The search asks which of 10 crystals that contain silver has an elastic constant C13 of 107.2 GPa, within 3.0 GPa. The elastic constant C13 is calculated with PET-OMat-S in UPET 0.3.1, one candidate at a time. The following table lists the candidates together with their formation energy, which earlier calculations had already provided.

| candidate | formation energy (eV/atom) |
|---|---|
| Li5AlAgSn (R3m) | -0.2647 |
| AgAu2Sb (P-6m2) | 0.0225 |
| NiAgRu2 (R-3m) | 0.3555 |
| Ni3Ag4Ir (R3m) | 0.2540 |
| Li2NiAg4Pt (R-3m) | -0.1066 |
| Mn2ZnAg (P4/mmm) | 0.1764 |
| In3AgAs2Te2 (P-4m2) | -0.2594 |
| Ag2PtIr (P4/mmm) | 0.3057 |
| LaAg2 (P6/mmm) | -0.3099 |
| Ta2AgSb3 (P-4m2) | 0.0720 |

In earlier results for crystals that contain silver, a higher elastic constant C13 mostly appears together with a higher formation energy, and the search used this relation to decide which candidates to calculate.

The search begins with AgAu2Sb, and the calculation gives 70.3 GPa. To bring the value up, the search turns to Ni3Ag4Ir, which has a higher formation energy of 0.2540 eV/atom. Its result is 90.7 GPa. The value falls short, so NiAgRu2 is calculated next, as its formation energy of 0.3555 eV/atom is higher. This gives 106.7 GPa. This crystal is therefore the one the search was looking for, found after three runs.